### Steering CuRhO2 (R-3m) towards a target density through the strain along [1-100] under uniaxial stress

The question is simple: for which strain along [1-100] under uniaxial stress does the density of CuRhO2 (R-3m) come to 7.06 g/cm³, within a margin of 0.01 g/cm³? Calculations with r2SCAN in VASP 6.6.1 supply the answer. Only certain settings are open to the calculations here, namely -1.6, -0.8, 0, +0.8 and +1.6 %.

We begin at 0 %, which yields 7.01 g/cm³. So far the value is too low. Since stretching a crystal usually lowers its density, the next setting to try is -0.8 %, which gives 7.03 g/cm³. Drawing a straight line through the two most recent results puts the target near -2.00 %. We run at -1.6 %, the closest setting on offer, and get 7.06 g/cm³. That is within the tolerance, so the search stops here.